Calculations with PET-OMat-S in UPET, made for one candidate at a time, are used to identify which of 11 crystals that contain lutetium has a volume per atom of 13.873 Å³, within 1.000 Å³. Listed below is the mean atomic mass of each candidate, known before the search.

| candidate | structure | mean atomic mass (u) |
|---|---|---|
| Cs2LuAuI6 | P4/mmm | 139.92 |
| LuVHg | I4mm | 142.17 |
| LuAlNiRe | F-43m | 111.71 |
| CsRbLu2Se4 | C2/m | 110.53 |
| LuYSc8Ga2N12 | C2/m | 38.79 |
| LuAl6Cu6 | Immm | 55.24 |
| Lu2O3 | P-3m1 | 79.59 |
| Sr2LuIn | Heusler | 116.26 |
| KLuTeS | R3m | 93.43 |
| LaLuH6 | R-3m | 39.99 |
| LuFeTe3 | cubic perovskite | 122.72 |

For crystals that contain lutetium, earlier results indicate that the volume per atom is mostly larger where the mean atomic mass is higher. This trend guides the choice. For the first candidate, LuAlNiRe, the volume per atom comes out as 15.940 Å³. A lower mean atomic mass is needed after this high result, and CsRbLu2Se4, at 110.53 u, is calculated next, giving 30.945 Å³. Against expectation from the mean atomic mass, the value for CsRbLu2Se4 lies further from the target. Other factors evidently play a part, and the search continues. Since the result exceeds the target, the next candidate is LuAl6Cu6, with a lower mean atomic mass of 55.24 u. Its result is 14.393 Å³. In total three runs were needed to find the crystal that was looked for.